# Candidates among crystals that contain boron for a required effective electron mass

Among 8 crystals that contain boron, the one with an effective electron mass of 0.407 mₑ, within 0.010 mₑ, was sought. The effective electron mass was calculated for one candidate at a time with LDA in SIESTA 5.4.2. Relaxation of the crystal structures had been carried out with PBE+D3(BJ) before these calculations.

For each candidate, the minimum direct gap is known from previous calculations and is shown in the table below.

| candidate | structure | minimum direct gap (eV) |
|---|---|---|
| AlB5As6 | P-6m2 | 0.6 |
| Al2GaB3N6 | Amm2 | 3.3 |
| BPO4 | I222 | 6.1 |
| AlB4N5 | Fmm2 | 2.9 |
| InB5N6 | R32 | 3.1 |
| Al2InB3N6 | Amm2 | 1.9 |
| ScB5N6 | R32 | 2.3 |
| AlB5P6 | P-6m2 | 0.7 |

Earlier results for crystals that contain boron show that those with a larger minimum direct gap mostly have a larger effective electron mass. This relation was used to guide the choice of candidates.

A value of 0.758 mₑ was obtained for the first candidate, AlB4N5. The target having been exceeded, AlB5As6 was chosen for its smaller minimum direct gap of 0.6 eV. Its calculation gave 0.410 mₑ. This crystal was therefore identified as the one sought, after two runs.